Screening of crystals of space group R3m that contain silver by Debye temperature

To find which of 12 crystals of space group R3m that contain silver has a Debye temperature of 347.20 K within 9.00 K, calculations with PET-OMat-S in UPET 0.3.1 were carried out candidate by candidate.

Each candidate's mean atomic mass, known beforehand, is shown below.

```json
[
  {"candidate": "Ni3Ag4Rh", "mean atomic mass (u)": 89},
  {"candidate": "CrAgS2", "mean atomic mass (u)": 56},
  {"candidate": "Al2NiAg", "mean atomic mass (u)": 55},
  {"candidate": "CoCuAg2", "mean atomic mass (u)": 85},
  {"candidate": "Ni3Ag4Mo", "mean atomic mass (u)": 88},
  {"candidate": "TiAl2Ag", "mean atomic mass (u)": 52},
  {"candidate": "AgAuI2", "mean atomic mass (u)": 140},
  {"candidate": "AlCu3Ag", "mean atomic mass (u)": 65},
  {"candidate": "AgPd3Sn", "mean atomic mass (u)": 109},
  {"candidate": "Al2Cu2Ag", "mean atomic mass (u)": 58},
  {"candidate": "CuAgBr2", "mean atomic mass (u)": 83},
  {"candidate": "NiAgAsI", "mean atomic mass (u)": 92}
]
```

The selection was guided by earlier results for crystals of space group R3m that contain silver, in which a higher mean atomic mass is mostly accompanied by a lower Debye temperature. A value of 266.47 K was obtained for the first candidate, CoCuAg2. As the value fell short of the target, AlCu3Ag, whose mean atomic mass is lower at 65 u, was calculated next and gave 297.31 K. Too low a result led to the choice of a crystal with a lower mean atomic mass, namely TiAl2Ag (52 u), which yielded 345.13 K. This crystal is thus the one that was looked for, and no further candidates were calculated.